Here we want to know what strain along [100] under uniaxial stress brings the density of Al13Os4 (C2/m) to 6.95 g/cm³, within a tolerance of 0.01 g/cm³. Each step is a calculation with PET-OMat-S using UPET. In this tutorial, the only settings we can run are -1.5, -0.75, 0, +0.75 and +1.5 %.

Our first try is at -0.75 %, and it gives 7.00 g/cm³. So far the value is too high. Since stretching a crystal usually lowers its density, the next setting should lie on the side this points to, so we try +0.75 %. It gives 6.95 g/cm³. We are now within the tolerance, which ends the search after two runs.